### Crystals that contain gallium: screening by minimum direct gap

The question considered here is which of 8 crystals that contain gallium has a minimum direct gap of 1.35 eV, within 0.03 eV. The minimum direct gap is calculated for one candidate at a time with HSE06 in VASP. These calculations start from structures that had been relaxed with PBE+D3(BJ).

As a guide, the table below gives the mean atomic mass, which is known for every candidate:

\begin{tabular}{lrr}
\hline
candidate & structure & mean atomic mass (u) \\
\hline
GaIn3Se2S2 & P3m1 & 79.5 \\
AlGa3B2N6 & P-6m2 & 28.5 \\
GaInSe3 & R3m & 84.3 \\
TaGaAs2Br2 & Pm & 93.4 \\
GaInSeS & P-6m2 & 73.9 \\
Ga3InTe4 & P3m1 & 104.3 \\
Ga2SiTe & P3m1 & 73.8 \\
GaInTe2 & Pm & 109.9 \\
\hline
\end{tabular}

The choice follows a trend seen in earlier results for crystals that contain gallium, in which a higher mean atomic mass mostly goes with a smaller minimum direct gap.

The first candidate is GaInSeS, for which the minimum direct gap comes out as 1.47 eV. As the result exceeds the target, the next candidate should have a higher mean atomic mass. GaIn3Se2S2, with 79.5 u, gives 1.33 eV. This value agrees with the target of 1.35 eV within the tolerance, so this crystal is the one sought.